Matching a set Fermi velocity within crystals with the fcc structure

Among 11 crystals with the fcc structure, the search looks for a Fermi velocity of 13.31 ×10⁵ m/s, within 0.40 ×10⁵ m/s. Each candidate receives its own calculation with LDA in SIESTA.

Earlier calculations give the volume per atom of each candidate, as the following table lists.

| candidate | volume per atom (Å³) |
|---|---|
| Ag | 16.20 |
| Mg | 21.65 |
| Ru | 13.22 |
| Ta | 17.61 |
| Cu | 10.89 |
| Bi | 30.56 |
| Pd | 14.06 |
| Ti | 16.08 |
| Tc | 13.93 |
| Sb | 26.71 |
| Pb | 29.73 |

In earlier results for crystals with the fcc structure, the Fermi velocity is mostly higher when the volume per atom is larger. The candidates are chosen with this in mind.

Starting with Ti, the search obtains 3.78 ×10⁵ m/s. Too low. A candidate with a larger volume per atom follows, namely Bi at 30.56 Å³, and yields 13.07 ×10⁵ m/s. This matches the target of 13.31 ×10⁵ m/s, and the search ends after two runs.